### Finding the pressure that gives WMoN2 (P-6m2) a chosen lattice parameter c

We seek the pressure at which WMoN2 (P-6m2) has a lattice parameter c of 17.03 Å, to within 0.01 Å. The answer comes from PBEsol calculations run in VASP. The accessible settings are limited to 0, 5, 10 and 20 GPa.

At 0 GPa, the first calculation gives 17.14 Å. So far the value is too high. The relevant fact is that pressure usually shortens the lattice parameters. Accordingly, 5 GPa is tried next. Its result is 17.08 Å. A straight line through the last two runs reaches the target at about 9.2 GPa. The nearest available setting is 10 GPa, which gives 17.03 Å. The target of 17.03 Å is thus met within the tolerance. The search ends after three runs.